**Finding the share of Co replaced by Cu that gives CoGe (P2_13) a wanted lattice parameter a**

At which share of Co replaced by Cu does the lattice parameter a of CoGe (P2_13) reach 4.6650 Å, within 0.0020 Å? We answer this with SevenNet-0 calculations in SevenNet. The choice is limited to 0, 6.25, 12.5 and 25 %, the only settings at which runs can be made.

At 0 %, the first result is 4.6515 Å.
The first result, taken at an end of the range, was too low. That leaves settings on one side only, so we go on with 12.5 %, which yields 4.6706 Å.
A straight line through the last two runs reaches the target at about 8.8 %. The nearest available setting is 6.25 %, which gives 4.6637 Å.
This is within the tolerance, so the search stops here.